The aim is to find the biaxial strain in the (111) plane at which GaP (zinc blende) has a volume per atom of 20.6 Å³, within 0.1 Å³. Method: PET-OMat-S in UPET. The search is limited to -0.8, 0, +0.8 and +1.6 %, as runs at other settings are not possible.

The first run, at +0.8 %, gives 21.1 Å³. 0 % comes next, because stretching a crystal usually gives it more volume and the value so far is too high. It gives 20.9 Å³. A straight line through the last two runs reaches the target at about -1.20 %. The nearest available setting is -0.8 %, which gives 20.6 Å³. This meets the target of 20.6 Å³ within the tolerance, and the search ends after three runs.